The task is to find the strain along [001] under uniaxial stress at which the volume per atom of ThOs2Si2 (I4/mmm) reaches 17.573 Å³, within 0.010 Å³. We answer this with SevenNet-0 calculations in SevenNet 0.13.0. You can pick from -1.5, 0, +1.5 and +3 %, and no other settings are possible for the runs.

The first setting is +1.5 %, which gives 17.677 Å³. A value that is too high has to be corrected, and because stretching a crystal usually gives it more volume, the correction means going to −1.5 %. That run gives 17.490 Å³. The linear estimate from the last two runs is about −0.2 %. At 0 %, the nearest available setting, we get 17.578 Å³. We stop at 0 %, where the value of 17.578 Å³ meets the target. In total we made three runs.